## A target electron mean free path at 300 K among crystals that contain molybdenum

Which of these 11 crystals that contain molybdenum has an electron mean free path at 300 K of 16.1 nm, give or take 0.5 nm? We go through them one by one, computing the electron mean free path at 300 K with PBEsol in the unnamed code. Earlier calculations provide the Drude plasma energy for all of the candidates, collected in this table:

| candidate | structure | Drude plasma energy (eV) |
|---|---|---|
| ZrTa2MoSi2 | Fmm2 | 2.83 |
| ZrMoSi | Fmmm | 3.60 |
| TaNbMo | I4mm | 7.24 |
| TiMoSi4 | C2/m | 4.68 |
| HfMoCN | P3m1 | 3.53 |
| VMo3 | Immm | 7.40 |
| WMoB | P3m1 | 5.48 |
| TaNbMo2 | Heusler | 8.25 |
| TiMo3 | Cmmm | 6.66 |
| TaVMoC2 | R3m | 5.55 |
| TaVMoP3 | P-6 | 3.56 |

We lean on earlier results for crystals that contain molybdenum here, which show that those with a higher Drude plasma energy mostly also have a longer electron mean free path at 300 K.

1. The first calculation is for TiMoSi4, and the result is 10.4 nm.
2. The value is too low. The next choice is therefore TiMo3, which has a higher Drude plasma energy of 6.66 eV, and its result is 6.9 nm.
3. The result for TiMo3 moved away from the target, against the rule of thumb, so the Drude plasma energy isn't the whole story. Still, the search goes on. We're below the target, so we pick TaNbMo2, whose Drude plasma energy of 8.25 eV is higher. That gives 16.4 nm.

With that result, close to 16.1 nm, this crystal is the one the search was looking for.